Among 11 crystals of space group Pm-3m, we look for an elastic constant C11 of 98 GPa, allowing a tolerance of 20 GPa. The elastic constant C11 is computed with r2SCAN in VASP, one candidate at a time.

Values of the mean nearest-neighbour distance are already available for all candidates from earlier calculations and are summarized in the following table.

| candidate | mean nearest-neighbour distance (Å) |
|---|---|
| Nb4CN3 | 2.21 |
| Y3TlC | 2.66 |
| Mg3GaN | 2.30 |
| Sc3AlO | 2.37 |
| Ti4CN3 | 2.13 |
| NbO | 2.11 |
| EuB6 | 1.87 |
| Hf3InN4 | 2.28 |
| SrB6 | 1.90 |
| SnPb3Te4 | 3.25 |
| Sr3SnO | 2.79 |

Earlier results for crystals of space group Pm-3m show a tendency for the elastic constant C11 to be lower when the mean nearest-neighbour distance is larger. This is used to guide the selection.

For Nb4CN3, the first candidate, the elastic constant C11 comes out as 656 GPa. This is too high, so a crystal with a larger mean nearest-neighbour distance comes next: SnPb3Te4, whose mean nearest-neighbour distance is 3.25 Å. It gives 117 GPa. With this result, the crystal sought has been found, after two runs in total.